Matching a wanted band gap within crystals that contain silver

Here 10 crystals that contain silver are checked one at a time for a band gap of 1.2 eV, to within 0.1 eV, using r2SCAN in VASP 6.6.1. Before the calculations, each structure was relaxed with PBE. The mean atomic mass of every candidate is already known and listed below.

```
candidate  structure  mean atomic mass (u)
LiAgBrCl        P3m1                 57.54
Sr2AgAuP2      P-6m2                 90.34
InAgAu2Sn       P3m1                147.07
InAg2           R-3m                110.19
Li4AgF5         R-3m                 23.06
Rb5AgSe3       P-62m                 85.79
In2Ag3Ge2       C2/m                 99.79
AgBiO2          R-3m                 87.21
LiAgF2         I-42d                 38.20
AgO2           Fd-3m                 46.62
```

Earlier results for crystals that contain silver show that those with a higher mean atomic mass mostly have a smaller band gap. We use this to choose the next candidate.

We start with AgBiO2 and get 0.2 eV.

The value falls short, so we pick LiAgBrCl, with a lower mean atomic mass of 57.54 u. Its result is 2.5 eV.

Drawing a straight line through the last two results, the target should lie near a mean atomic mass of 74.31 u. The closest remaining candidate is Rb5AgSe3 (85.79 u), which gave 1.2 eV.

This is the one. No further candidates are needed.